Calculations with SevenNet-0 in SevenNet 0.13.0 are used to determine the biaxial strain in the (10-10) plane at which HfSiGe4N8 (R3m) has a mean nearest-neighbour distance of 1.9514 Å, to within 0.0010 Å. Calculations are available only at the following settings: -1.6, -0.8, 0, +0.8 and +1.6 %.

Starting at +1.6 %, the result is 1.9589 Å. The current value is too high, and the physics offers a clear guide here: stretching a crystal usually moves its atoms apart. Following this, the search turns to +0.8 %, where the value is 1.9556 Å. A straight line through the last two runs reaches the target at about -0.22 %. The nearest available setting is 0 %, which gives 1.9507 Å. With 1.9507 Å at 0 %, the target is met, and the search is complete after three runs.